# Selecting from crystals that contain nitrogen by band gap

In this example we search 10 crystals that contain nitrogen for a band gap of 1.569 eV, allowing 0.100 eV, and we calculate the band gap of one candidate at a time with LDA in GPAW.

Before starting, we list the mean nearest-neighbour distance of each candidate, which is known from earlier calculations.

```
candidate             mean nearest-neighbour distance (Å)
BN (R3m)                                            1.437
Ga3AlN4 (P3m1)                                      1.924
GaIn5N6 (P3m1)                                      2.082
Si3Ge3N8 (P-6)                                      1.760
V6SbN2 (P312)                                       2.045
TaMoN2 (P-6m2)                                      2.159
YAl2InN4 (I-4)                                      1.966
LiMgN (half-Heusler)                                2.127
Zr2TiN3 (I4/mmm)                                    2.154
ScAl2GaN4 (Pm)                                      1.908
```

Within crystals that contain nitrogen, earlier results show that a smaller band gap is mostly found together with a larger mean nearest-neighbour distance, and we let this guide the choice.

Beginning with GaIn5N6, we find a band gap of 0.000 eV. Since the value is too low, the search turns to a smaller mean nearest-neighbour distance, choosing ScAl2GaN4 (1.908 Å). It gives 3.333 eV. If we draw a straight line through the last two results, the target falls at a mean nearest-neighbour distance of roughly 2.000 Å. The closest remaining candidate is YAl2InN4, at 1.966 Å, which yields 1.957 eV. As the last result is too high, we pick V6SbN2, whose mean nearest-neighbour distance of 2.045 Å is larger, and find 0.000 eV. At this point the search can go no further. The rule we have followed, together with what the calculations have shown, puts the mean nearest-neighbour distance of the wanted crystal somewhere between 1.966 Å and 2.045 Å, yet none of the remaining candidates lies there. Of everything computed in the four runs, the value for YAl2InN4 came closest, at 1.957 eV.